Search over the biaxial strain in the (0001) plane for a target in-plane stress in In4AsP3 (R3m)

Objective: the biaxial strain in the (0001) plane at which In4AsP3 (R3m) has an in-plane stress of 2.538 GPa, to within 0.300 GPa. Method: PBE+D3(BJ) as implemented in CP2K. Calculations are available only at the following settings: -2, -1, +1 and +2 %.

The first setting, -1 %, yields -1.329 GPa. It is known that more stretching needs more tensile stress. As the value so far is too low, the search moves to +1 %, which gives 1.246 GPa. The linear estimate is +2.0 %. The nearest setting, +2 %, is calculated next and gives 2.391 GPa. As this is within tolerance of the target value, no further runs are needed.

The table below lists every run in the sequence in which it was carried out.

```
strain (%)  in-plane stress (GPa)
-1                         -1.329
1                           1.246
2                           2.391
```